Target band gap: a search across crystals of space group Pc that contain nitrogen

To find which of 8 crystals of space group Pc that contain nitrogen has a band gap of 3.46 eV within 0.10 eV, I calculated the candidates one by one with PBEsol in Quantum ESPRESSO 7.5.

For reference, the candidates and their volume per atom, known from earlier calculations, are:

```
candidate  volume per atom (Å³)
Mg2SiGeN4                  11.2
ZrWN2O2                    10.9
Zn2GeSnN4                  12.3
AlGaIn2N4                  13.0
MgZnSi2N4                  10.5
HfWN2O2                    10.8
AlIn3N4                    14.0
ScIn3N4                    15.1
```

To choose among the candidates, I relied on earlier results for crystals of space group Pc that contain nitrogen: in these, the band gap is mostly smaller where the volume per atom is larger.

The first candidate is ScIn3N4, whose band gap comes out as 0.85 eV. Since the result falls short of the target, the next candidate has a smaller volume per atom. I took Mg2SiGeN4 (11.2 Å³) and obtained 3.41 eV. With this result, the crystal meets the target value 3.46 eV, and no further candidates were needed.